This search looked for a crystal among 14 crystals that contain nitrogen whose maximum zone-centre phonon frequency without LO shift came to 851.55 cm⁻¹ within 10.00 cm⁻¹, calculating each candidate in turn with PET-OMat-S in UPET 0.3.1.

The following table gives the mean nearest-neighbour distance of the candidates, as found in earlier calculations.

| candidate | mean nearest-neighbour distance (Å) |
|---|---|
| AlGa4InN6 (Cmmm) | 2.0978 |
| Zr2MoN3 (P-3m1) | 2.2379 |
| Si3N4 (P31c) | 1.7400 |
| Nb4V2C3N3 (P3m1) | 2.1564 |
| TiWCN (P3) | 2.0430 |
| Ta5WC2N4 (Cm) | 2.0851 |
| B6Sb5N (P3m1) | 2.1163 |
| Al2GaBN4 (Cm) | 1.7461 |
| YAl2InN4 (P-42m) | 2.0142 |
| Al2InN3 (I4/mmm) | 2.0306 |
| Sc4AlN5 (I4/m) | 2.1734 |
| Sc2AlInN4 (P2/m) | 2.1952 |
| ZnGeN2 (R3m) | 1.8925 |
| Al2In5Sb2N5 (R3m) | 2.1655 |

Among crystals that contain nitrogen, a larger mean nearest-neighbour distance had mostly gone with a lower maximum zone-centre phonon frequency without LO shift in earlier results, and the candidates were chosen accordingly.

The first candidate was Si3N4, with a maximum zone-centre phonon frequency without LO shift of 997.57 cm⁻¹.

The value lay above the target. ZnGeN2, with a larger mean nearest-neighbour distance of 1.8925 Å, was calculated next and gave 732.37 cm⁻¹.

The result fell short of the target, and Al2GaBN4, whose mean nearest-neighbour distance was 1.7461 Å, was chosen for its smaller mean nearest-neighbour distance. It gave 819.25 cm⁻¹.

After three runs, the search was closed with no crystal found. The guiding rule and the earlier results placed the mean nearest-neighbour distance of the wanted crystal between 1.7400 Å and 1.7461 Å. No candidate left to try lay in this interval. The nearest value obtained was 819.25 cm⁻¹, for Al2GaBN4.